The question is at which shear strain between [100] and [010] the mean nearest-neighbour distance of TiVSi2 (Pmmm) reaches 2.47 Å, within 0.01 Å. Calculations with LDA in VASP provide the answer. Calculations are available only at 0, +1.2, +2.4 and +3.6 %, so the search is confined to these settings.

The first calculation, at 0 %, gives 2.53 Å. With the first run placed at one end of the range of settings and its result too high, the remaining candidates all lay on one side, and the following run, at +2.4 %, gave 2.50 Å. Since the change was in the right direction but too small, a run at +3.6 % follows, which gives 2.48 Å. That result falls within the tolerance, which brought the search to an end.

In the table below, the runs described above appear in the sequence in which they were performed.

```
strain (%),mean nearest-neighbour distance (Å)
0,2.53
2.4,2.50
3.6,2.48
```